## Searching crystals that contain selenium for a target mean nearest-neighbour distance

Which of these 15 crystals that contain selenium has a mean nearest-neighbour distance of 2.71 Å, within 0.02 Å? We find out by running PET-MAD-S 1.6 in UPET on one candidate at a time.

The mean atomic mass is known for each crystal, and we list it below:

```json
[
  {"candidate": "MgCu2SeS2 (I-4m2)", "mean atomic mass (u)": 49},
  {"candidate": "Ta2SeS (P-6m2)", "mean atomic mass (u)": 118},
  {"candidate": "Mg2HgTe2Se (I-4m2)", "mean atomic mass (u)": 97},
  {"candidate": "GeBi2Te2Se2 (R3m)", "mean atomic mass (u)": 129},
  {"candidate": "Pb5Te3Se2 (R-3m)", "mean atomic mass (u)": 158},
  {"candidate": "MoSe3O12 (P4mm)", "mean atomic mass (u)": 33},
  {"candidate": "Ti5TlSe8 (C2/m)", "mean atomic mass (u)": 77},
  {"candidate": "GeBi2Te3Se (Imm2)", "mean atomic mass (u)": 136},
  {"candidate": "ZnCd3TeSeS2 (Pm)", "mean atomic mass (u)": 84},
  {"candidate": "WSe3 (P4/ncc)", "mean atomic mass (u)": 105},
  {"candidate": "ZnCd3Te3Se (R3m)", "mean atomic mass (u)": 108},
  {"candidate": "Zn5TeSe2S2 (R3m)", "mean atomic mass (u)": 68},
  {"candidate": "Cd2SeS (P4/mmm)", "mean atomic mass (u)": 84},
  {"candidate": "GaAuSe2 (P3m1)", "mean atomic mass (u)": 106},
  {"candidate": "Mg4Te2SeS (Cm)", "mean atomic mass (u)": 58}
]
```

Among crystals that contain selenium, a higher mean atomic mass mostly goes with a larger mean nearest-neighbour distance, judging by earlier results. That guides our choice here.

The first candidate is Pb5Te3Se2, which gives 3.19 Å. Since we're above the target, we try ZnCd3Te3Se, with its lower mean atomic mass of 108 u. It gives 2.69 Å. So this is the crystal we are looking for, and we stop after two runs.